## Finding the share of La replaced by Y that gives La2O3 (P-3m1) a chosen lattice parameter c

For La2O3 (P-3m1) I look for the share of La replaced by Y at which the lattice parameter c comes to 6.0038 Å, within 0.0200 Å, using HISS calculations in the unnamed plane-wave code. Keep in mind that the only settings I am able to compute are 0, 25, 50, 75 and 100 %.

At 0 % I obtain 6.1243 Å. My first run used a setting at one end of the range, and the value came out too high. That leaves settings on one side only, so I try 25 % next, which gives 6.0465 Å. A linear estimate based on the last two runs points to about 39 %. At 50 %, the nearest available setting, the result is 5.9947 Å. The result lies within the tolerance of the target, so I am done after three runs.